This entry documents a search among 14 films that contain selenium for an electron affinity of 3.71 eV (tolerance 0.09 eV), evaluating candidates individually with PBEsol in GPAW.

The table below lists, for each candidate, the mean nearest-neighbour distance obtained in earlier calculations.

```json
[
  {"candidate": "Sn3Te2Se(11-20)", "crystal structure": "P-3m1", "film": "4.4 Å", "mean nearest-neighbour distance (Å)": 2.83},
  {"candidate": "GaCuSeS(010)", "crystal structure": "Cc", "film": "7.7 Å", "mean nearest-neighbour distance (Å)": 2.28},
  {"candidate": "BiSbTe2Se(010)", "crystal structure": "Cm", "film": "4.3 Å", "mean nearest-neighbour distance (Å)": 2.71},
  {"candidate": "Ge3Sn3Se4O8(001)", "crystal structure": "–", "film": "8 Å, Se at the surface", "mean nearest-neighbour distance (Å)": 2.03},
  {"candidate": "RbHgSe(001)", "crystal structure": "–", "film": "7 Å, Rb at the surface", "mean nearest-neighbour distance (Å)": 2.94},
  {"candidate": "NaCuSe(100)", "crystal structure": "P4/nmm", "film": "4.0 Å", "mean nearest-neighbour distance (Å)": 2.50},
  {"candidate": "RhPSe(001)", "crystal structure": "P2_13", "film": "11.6 Å", "mean nearest-neighbour distance (Å)": 2.30},
  {"candidate": "Zn2HgTe2Se(11-20)", "crystal structure": "P3m1", "film": "8.6 Å", "mean nearest-neighbour distance (Å)": 2.55},
  {"candidate": "ZnCd4Se3S2(100)", "crystal structure": "Imm2", "film": "6.2 Å", "mean nearest-neighbour distance (Å)": 2.45},
  {"candidate": "OsSe2(001)", "crystal structure": "Pa-3", "film": "5.9 Å", "mean nearest-neighbour distance (Å)": 2.40},
  {"candidate": "PtTeSe(11-20)", "crystal structure": "P3m1", "film": "3.9 Å", "mean nearest-neighbour distance (Å)": 2.50},
  {"candidate": "CdSe(110)", "crystal structure": "zinc blende", "film": "4.3 Å", "mean nearest-neighbour distance (Å)": 2.56},
  {"candidate": "InAgSe2(110)", "crystal structure": "I-42d", "film": "8.6 Å", "mean nearest-neighbour distance (Å)": 2.55},
  {"candidate": "GaAgSe2(110)", "crystal structure": "I-42d", "film": "8.4 Å", "mean nearest-neighbour distance (Å)": 2.43}
]
```

Earlier results for films that contain selenium show that those with a larger mean nearest-neighbour distance mostly have a smaller electron affinity. This guides the choice of the next candidate.

For PtTeSe(11-20), the first crystal calculated, the electron affinity is 4.13 eV. To bring the result down, a crystal with a larger mean nearest-neighbour distance is chosen, namely CdSe(110) at 2.56 Å, and it yields 3.83 eV. As the result exceeds the target, the next candidate should have a larger mean nearest-neighbour distance. Sn3Te2Se(11-20), with 2.83 Å, yields 3.76 eV. This value lies within the tolerance, which identifies the crystal sought. The search stops after three runs.